## Which pressure gives Al2O3 (R-3c) the wanted band gap?

Here I looked for the pressure that gives Al2O3 (R-3c) a band gap of 7.223 eV, allowing a deviation of 0.010 eV. All runs used r2SCAN in GPAW. Before these calculations, the structures were relaxed with PBEsol, which is a different method from the one used for the values here. Since the calculations can only be done at 0, 2, 4 and 6 GPa, the question really comes down to which of these settings gets closest.

At 0 GPa, the starting point, the result is 6.927 eV. Starting at an extreme setting has a useful consequence here: the value was too low, so every remaining candidate lies on the same side. The next run used 2 GPa and returned 7.028 eV.

A linear estimate from the last two runs suggests 5.9 GPa. I ran the nearest available setting, 6 GPa, and got 7.222 eV. This result is within the tolerance, which ends the search.